## Sifting through films with (0001) faces in pursuit of a given work function

Which of 11 films with (0001) faces has a work function of 4.1 eV, to within 0.1 eV? To find out, the work function is calculated for one candidate at a time with PBEsol in Quantum ESPRESSO. For each candidate, the mean nearest-neighbour distance has already been calculated. Those values are as follows.

```
candidate      crystal structure                     film  mean nearest-neighbour distance (Å)
TiCoO3(0001)                 R-3                    9.2 Å                                1.879
Tc(0001)                     hcp                   13.2 Å                                2.586
IrRu2(0001)            CdI2 type                    6.6 Å                                2.636
Sc2Zr3(0001)                   –  13 Å, Sc at the surface                                3.091
ZrCu2P2(0001)              P-3m1                   18.3 Å                                2.328
Au(0001)                P6_3/mmc                    7.2 Å                                2.868
LiAu(0001)                     –  10 Å, Au at the surface                                2.584
Cd(0001)                     hcp                   22.6 Å                                2.939
MgAl2(0001)            CdI2 type                   21.5 Å                                2.901
CdAg3(0001)             P6_3/mmc                    7.1 Å                                2.895
Co(0001)                     hcp                    7.9 Å                                2.387
```

Previous results for films with (0001) faces suggest a useful rule: where the mean nearest-neighbour distance is larger, the work function is mostly smaller. The search makes use of this. First up is IrRu2(0001): its work function comes out at 5.2 eV. To bring the value down, the next choice has a larger mean nearest-neighbour distance: Sc2Zr3(0001), at 3.091 Å, giving 3.9 eV. A straight line through the last two results puts the target at a mean nearest-neighbour distance of about 3.021 Å. The nearest of the remaining candidates is Cd(0001), at 2.939 Å, and it gives 3.9 eV. The result falls short, pointing to a crystal with a smaller mean nearest-neighbour distance. We take Au(0001), at 2.868 Å, and obtain 5.4 eV. That is too high, so the next candidate should have a larger mean nearest-neighbour distance: MgAl2(0001), with 2.901 Å. It gives 4.1 eV. This crystal is the one the search set out to find.